For AlSe (single layer), we search for the biaxial strain in its plane that gives a mean nearest-neighbour distance of 2.484 Å, with a tolerance of 0.002 Å. The calculations use rev-vdW-DF2 in CP2K 2026.2. Runs can only be done at the following settings: -2, -1, 0, +1 and +2 %.

We start at 0 % and get 2.473 Å. We know that stretching a crystal usually moves its atoms apart. With the current value too low, that points towards +1 %, and the run there gives 2.485 Å. This is within the tolerance of the target, so the search stops here. Between the runs, an interpolation puts exactly 2.484 Å at roughly +0.92 %.